## Finding the biaxial strain in the (0001) plane that gives InAgAu3 (P3m1) a chosen in-plane stress

The question now is at which biaxial strain in the (0001) plane the in-plane stress of InAgAu3 (P3m1) reaches −1.842 GPa, to within 0.300 GPa. I answer it with LDA calculations in Quantum ESPRESSO 7.5. My calculations are limited to the following settings: -2, -1, +1 and +2 %.

I begin at −2 %, which gives −3.142 GPa. I have a value that is too low. Because more stretching needs more tensile stress, the next setting to try is −1 %, and it yields −1.968 GPa. That is within the tolerance, so I stop here.